I tried to determine the biaxial strain in the (001) plane at which MnCu2SnS4 (I-42m) reaches a volume per atom of 19.851 Å³, allowing a deviation of 0.020 Å³. All runs were done with PBEsol in GPAW 26.7.0. The settings available to me were 0, +0.75, +1.5 and +2.25 %, and no others.

My first run, at +2.25 %, gave 19.969 Å³.

Because stretching a crystal usually gives it more volume, and my value was too high, I tried +0.75 % next and obtained 19.794 Å³.

A linear estimate from the last two runs put the target at about +1.24 %. I could not use that value exactly, so I ran +1.5 % instead and obtained 19.884 Å³.

Neither +0.75 % nor +1.5 % gives a result within the tolerance of the target, although the target of 19.851 Å³ lies between their results and the two settings are neighbours. The best I could get was 19.884 Å³ with +1.5 %. A straight line between the two results reaches the target at roughly +1.22 %.